## Finding the share of Te replaced by Se that gives CdTe (zinc blende) a chosen lattice parameter a

The question here is which share of Te replaced by Se gives CdTe (zinc blende) a lattice parameter a of 6.163 Å, to within 0.020 Å. Calculations with PBEsol, run in GPAW, are used to answer it. The possible settings for a run are limited to 0, 25, 50, 75 and 100 %, so the answer has to be found among these values.

We begin at 50 %, which yields 6.272 Å. A second run at 100 % is needed, as the value is too high and one point alone cannot show which way to go. It yields 6.073 Å.

A linear estimate from the last two points puts the target near 77 %, so the run is made at 75 %, the closest setting available, and gives 6.173 Å. This value satisfies the tolerance, so the protocol stops at this point.